This section finds the biaxial strain in the (0001) plane at which the mean nearest-neighbour distance of TiNbTeSe3 (P3m1) comes to 2.6322 Å, within 0.0010 Å, using calculations with rev-vdW-DF2 in VASP 6.6.1. Calculations are available only at -1.5, -0.75, 0, +0.75 and +1.5 %.

The first run, at 0 %, gives 2.6262 Å.

The value found up to this point is too low. Stretching a crystal usually moves its atoms apart, so the search moves to +0.75 %, where the result is 2.6323 Å. The result is within the tolerance, and with that the search is complete after two runs.